## Finding the biaxial strain in its plane that gives NbVS4 (single layer) the wanted density of states near the Fermi level

Here the target is a density of states near the Fermi level of 0.581 states/eV per atom for NbVS4 (single layer), within 0.020 states/eV per atom, and the quantity we vary is the biaxial strain in its plane. Calculations are done with optB86b-vdW in VASP. The structures used here were not relaxed with the same method: they had been relaxed with LDA beforehand. Keep in mind that calculations are available only at 0, +1, +2 and +4 %, so the answer has to be one of these settings.

The calculation at 0 % comes out at 0.886 states/eV per atom. Result of the first run, at an extreme setting: too high. Settings on one side are therefore excluded, and +1 % is run next. It gives 0.714 states/eV per atom.

Drawing a straight line through the last two results, we expect the target at about +1.8 %. The nearest setting we can use is +2 %, and it gives 0.661 states/eV per atom. A straight line through the last two runs reaches the target at about +3.5 %. The nearest available setting is +4 %, which gives 0.586 states/eV per atom. This meets the target of 0.581 states/eV per atom within the tolerance, so no further runs are needed.